## Which of the crystals of four elements has the required effective electron mass

Which of 12 crystals of four elements has an effective electron mass of 0.20 mₑ, within 0.02 mₑ? We calculated the effective electron mass for one candidate at a time with PW91 in FLEUR. Before the calculations, the structures were relaxed using PBE.

Earlier calculations give the band gap of each candidate:

| candidate | structure | band gap (eV) |
|---|---|---|
| AlGaCu2O4 | P-3m1 | 1.201 |
| Mg2SiGeO6 | R3 | 4.424 |
| BaSrHf2O6 | Fm-3m | 3.705 |
| Y2Sc2InN5 | R3m | 0.641 |
| Ti2Pt2SiGe | R3m | 0.876 |
| CaCdSeS | Pmm2 | 1.678 |
| AlGa2AsP2 | P3m1 | 1.133 |
| LuSc2AlO6 | R3 | 4.368 |
| Cs2CdHgCl6 | Fm-3m | 0.449 |
| KLaTi2O6 | Fm-3m | 1.756 |
| ScGaCu2O4 | P-3m1 | 0.865 |
| K4AgAuBi2 | C2/m | 0.824 |

For crystals of four elements, earlier results show that a larger band gap mostly goes with a larger effective electron mass. The choice of candidate follows this.

The search starts with Ti2Pt2SiGe, giving 0.56 mₑ.

The value is too high, so the next candidate, Y2Sc2InN5, has a smaller band gap (0.641 eV). It yields 0.36 mₑ.

That is too high, so next is a crystal with a smaller band gap: Cs2CdHgCl6, at 0.449 eV. It gives 0.18 mₑ.

This is the crystal sought, so the search ends here.